Using PBE in the unnamed plane-wave code, I calculate the effective hole mass of 14 crystals of space group Immm one at a time until one reaches 1.0 mₑ within 0.1 mₑ.

The band gap of each candidate is known from earlier calculations and is listed below.

| candidate | band gap (eV) |
|---|---|
| MgPb2TeSe2 | 0.3 |
| LiC | 3.3 |
| Li2Ag2SO | 1.1 |
| Zr3HfO8 | 3.6 |
| ZrHf2Si4SnO16 | 2.1 |
| HfTiGe2O8 | 1.4 |
| HfTiSi2O8 | 1.4 |
| Hf3SnO8 | 2.6 |
| Sc3Al2N5 | 0.6 |
| Si3SnO8 | 3.3 |
| Ti2GeSnO8 | 1.5 |
| SnSiO4 | 1.9 |
| HfTi3O8 | 2.0 |
| YAl2N3 | 1.4 |

For crystals of space group Immm, earlier results link a larger band gap to a larger effective hole mass in most cases. I pick candidates with this in mind.

For SnSiO4, the first candidate, the effective hole mass comes out as 1.6 mₑ. Too high, so I move to a smaller band gap and pick Li2Ag2SO (1.1 eV). The result is 0.9 mₑ. The result lies within the tolerance, so this crystal is the one sought.